The search looks for the biaxial strain in the (001) plane that brings the density of MnFe2Ni3 (P2/m) to 8.913 g/cm³ within 0.020 g/cm³, using PBEsol calculations in VASP. The available settings are -2.25, -1.5, -0.75 and 0 %. Runs at other settings are not possible.

Starting at -2.25 %, the result is 9.144 g/cm³. So far the value is too high. Given that stretching a crystal usually lowers its density, -0.75 % is run next and produces 8.912 g/cm³. The tolerance is met, which completes the search after two runs.